### Finding the biaxial strain in the (110) plane that gives HfC (rock salt) its target in-plane stress

At which biaxial strain in the (110) plane does the in-plane stress of HfC (rock salt) hit 14.3 GPa, within 2.0 GPa? We find out by running r2SCAN calculations in VASP. The choice is restricted to the settings we can actually run, which are -3, -1.5, +1.5 and +3 %.

We start at +1.5 % and get 8.1 GPa. So far the result is too low. We know that more stretching needs more tensile stress, so that points to +3 % as the next setting. It gives 15.4 GPa.

Good enough: it is inside the tolerance band around 14.3 GPa, so no further runs are needed. For the record, an interpolation between runs puts exactly 14.3 GPa at about +2.77 %.